Tuning the density of Al2Cu (I4/mcm) through the pressure

We look for the pressure that brings the density of Al2Cu (I4/mcm) to 4.696 g/cm³ (tolerance 0.010 g/cm³), calculating with PBEsol in the unnamed plane-wave code. The choice is limited to 0, 2.5, 5 and 7.5 GPa. Settings in between can't be run.

A first run at 0 GPa comes out at 4.501 g/cm³.

So far the result is too low. We know that pressure raises the density. That points to 5 GPa, which gives 4.693 g/cm³.

Close enough to the target of 4.696 g/cm³. The search ends after two runs.